The target is a heat capacity at 300 K of 18.84 J/(K·mol of atoms), with a tolerance of 0.09 J/(K·mol of atoms), among 12 crystals of space group P6_3/mmc that contain oxygen. Each candidate is calculated in turn with PBEsol in VASP.

Listed below is the volume per atom of the candidates, as found in earlier calculations.

| candidate | volume per atom (Å³) |
|---|---|
| InAgO2 | 14.7 |
| KNbO2 | 12.4 |
| CuScO2 | 12.6 |
| ScAuO2 | 13.6 |
| GaAgO2 | 11.9 |
| BaO | 24.1 |
| LiNbO2 | 9.4 |
| CoAgO2 | 10.7 |
| AlInO3 | 10.9 |
| AlAgO2 | 11.0 |
| GaInO3 | 11.6 |
| GaAuO2 | 12.0 |

The choice of candidates follows a pattern seen in earlier results for crystals of space group P6_3/mmc that contain oxygen: a larger volume per atom mostly comes with a higher heat capacity at 300 K. Starting with BaO, the calculation gives 23.40 J/(K·mol of atoms). Too high. The search turns to GaInO3, whose volume per atom of 11.6 Å³ is smaller, and finds 19.56 J/(K·mol of atoms). With the result too high, LiNbO2 follows, having a smaller volume per atom of 9.4 Å³. It gives 18.83 J/(K·mol of atoms). That is within the tolerance: the crystal sought is LiNbO2, with 18.83 J/(K·mol of atoms), found after three runs.